### Selecting from crystals of space group Cmcm by band gap

Among 8 crystals of space group Cmcm, one with a band gap of 3.0 eV (tolerance 0.1 eV) is sought. The band gap is calculated candidate by candidate using HSE06@PBE in GPAW 26.7.0. Before these calculations, the structures had been relaxed using PBEsol. The table below gives the known mean atomic mass of every candidate.

| candidate | mean atomic mass (u) |
|---|---|
| MgSeO4 | 27.88 |
| Ca4SbPO | 47.01 |
| Nb2O5 | 37.97 |
| MgTeO4 | 35.98 |
| MgSO4 | 20.06 |
| La3ReO8 | 60.91 |
| Na2Si2Se5 | 55.22 |
| NaNbO3 | 32.78 |

Earlier results for crystals of space group Cmcm show that those with a higher mean atomic mass mostly have a smaller band gap, which guides the choice of candidate. The first calculation, for Ca4SbPO, gives a band gap of 1.9 eV. Too low, so MgSeO4 is chosen next for its lower mean atomic mass of 27.88 u. Its result is 5.1 eV. A linear estimate from the last two results points to a mean atomic mass of roughly 40.43 u. The closest remaining candidate is Nb2O5, at 37.97 u, which gives 4.6 eV. The search ended without a match. Going by the results so far and the rule that guided the search, the wanted crystal should have a mean atomic mass between 37.97 u and 47.01 u, but none of the untried candidates falls within that range. The closest result was that of Ca4SbPO, at 1.9 eV.